Which of 15 crystals of space group I-4m2 that contain germanium has a maximum zone-centre phonon frequency without LO shift of 489 cm⁻¹, within 10 cm⁻¹? We calculate the maximum zone-centre phonon frequency without LO shift for one candidate at a time, with PET-OMat-S in UPET.

Here is the mean nearest-neighbour distance of each candidate, as known from earlier calculations.

| candidate | mean nearest-neighbour distance (Å) |
|---|---|
| Ge5Sn2Pb3 | 2.739 |
| GeSb2S4 | 2.708 |
| PdSiGe | 2.613 |
| InGeBiSe4 | 2.827 |
| Ge2Pb3C | 2.589 |
| Si2Ge | 2.398 |
| Mo3Ge5Sn2 | 2.547 |
| ScInGeSe4 | 2.735 |
| Si7Ge3 | 2.394 |
| LaCoCuGe2 | 2.586 |
| NbRuGe2 | 2.627 |
| Ga2GeTe2Se2 | 2.681 |
| GeSb2Te2S2 | 2.811 |
| Sc2GeTe2S2 | 2.702 |
| Ni3Pt3Si2Ge | 2.401 |

Earlier data on crystals of space group I-4m2 that contain germanium show a trend. Those with a larger mean nearest-neighbour distance mostly have a lower maximum zone-centre phonon frequency without LO shift. We let this trend guide the search.

Candidate one is Si2Ge. The calculation gives 472 cm⁻¹. The value falls short. We choose Si7Ge3, whose mean nearest-neighbour distance of 2.394 Å is smaller. The calculation yields 492 cm⁻¹. This crystal meets the target. No further calculation is needed.